**Locating a crystal with a set mean nearest-neighbour distance among crystals that contain barium**

Sought: one of 13 crystals that contain barium with a mean nearest-neighbour distance of 2.1927 Å, within 0.0500 Å. Candidates are calculated one at a time with PET-MAD-S 1.6 in UPET.

Each candidate is listed with its known mean atomic mass:

| candidate | mean atomic mass (u) |
|---|---|
| Ba4Ti2PtO10 (Cmce) | 58.83 |
| BaCd2AsP (P4mm) | 93.61 |
| Cs4BaBr6 (R-3c) | 104.40 |
| BaSbBr (Fdd2) | 113.00 |
| BaLaAuSi3 (Amm2) | 92.91 |
| BaBr2 (fluorite) | 99.05 |
| Ba2Zr3PbO9 (P4/mmm) | 59.97 |
| BaAgSeF (P4/nmm) | 85.79 |
| Ba2SrSeO6 (R-3) | 53.72 |
| Ba4Zr3TiO12 (P4/mmm) | 53.14 |
| BaCaAg2Si2 (Pmm2) | 74.89 |
| BaScGeH (P-6m2) | 63.98 |
| BaTi2PbO6 (Fm-3m) | 53.63 |

Among crystals that contain barium, those with a higher mean atomic mass have mostly had a larger mean nearest-neighbour distance in earlier results, and the search uses this.

For Cs4BaBr6, the first candidate, the mean nearest-neighbour distance is 3.3760 Å. Too high. Next is a crystal with a lower mean atomic mass: BaTi2PbO6, at 53.63 u. It gives 2.1444 Å. This meets the target within the tolerance, so the search ends here with this crystal.